This page records a search for the biaxial strain in the (0001) plane that gives ZrHf (WC type) a volume per atom of 22.353 Å³, within 0.060 Å³. All runs were made with r2SCAN in VASP 6.6.1. Runs can be performed at the following settings only: -4.5, -3, -1.5 and 0 %.

The first run is made at 0 %, and 22.847 Å³ is obtained. Because stretching a crystal usually gives it more volume, a value that is too high indicates on which side the next setting should lie. The setting −3 % was taken and yielded 21.956 Å³.

Linear estimation from the last two runs points to about −1.7 %, so −1.5 % is used as the nearest setting. This yields 22.390 Å³. The target of 22.353 Å³ is met at −1.5 %, with 22.390 Å³. Three runs were needed.